## Choice of the biaxial strain in the (111) plane for a wanted density in GaAl3As4 (P-43m)

The biaxial strain in the (111) plane is sought at which the density of GaAl3As4 (P-43m) reaches 3.737 g/cm³, within 0.020 g/cm³. This is answered by calculations with PBE in GPAW 26.7.0. The runs are limited to 0, +1.5, +3 and +4.5 %.

A first run at 0 % gives 3.947 g/cm³. The present value is too high. The side to search is set by a known relation: stretching a crystal usually lowers its density. Accordingly +3 % is used. It yields 3.772 g/cm³. The step went the right way. It fell short, so +4.5 % is taken next. It gives 3.688 g/cm³. The target of 3.737 g/cm³ is bracketed by +3 % and +4.5 %. These settings are neighbours, so nothing lies between them. Neither result is within the tolerance. +3 % gives the closest value, 3.772 g/cm³. The estimate from a straight line between the two is about +3.6 %.